Goal: a volume per atom of 22.13 Å³ for SiGe (Pm), within 0.50 Å³, by choosing the share of Ge replaced by C. Method: PET-OMat-S, run in UPET 0.3.1. Runs are available only at 0, 33.3, 66.7, 83.3 and 100 %.

The starting point is 83.3 %. There the value is 12.45 Å³. We are below the target. To learn the direction, a second run is needed. At 100 % it gives 11.05 Å³. Wrong direction. The run at 66.7 %, on the opposite side, yields 13.82 Å³. We moved in the right direction, but too little. The next setting, 33.3 %, goes further. The result is 17.49 Å³. The direction was correct. The step was too short. At 0 %, further along, the value is 21.96 Å³. That result is close enough to the target of 22.13 Å³. The search stops here.